The question here is the biaxial strain in the (001) plane at which the in-plane stress of Si2Ge4SnPb (I-4) comes to −1.172 GPa, within 0.200 GPa. It is answered by calculations with r2SCAN in GPAW 26.7.0. Calculations can be done at -2, -1, +1 and +2 % and at no other setting.

The first run, at −2 %, gives −2.515 GPa. It is known that more stretching needs more tensile stress. With the current value too low, the search continues at +1 %, which yields 1.132 GPa. A straight line through the two latest results crosses the target near −0.9 %. The closest available setting is −1 %, and it yields −1.208 GPa. With this value the target of −1.172 GPa is met, and no further run is needed.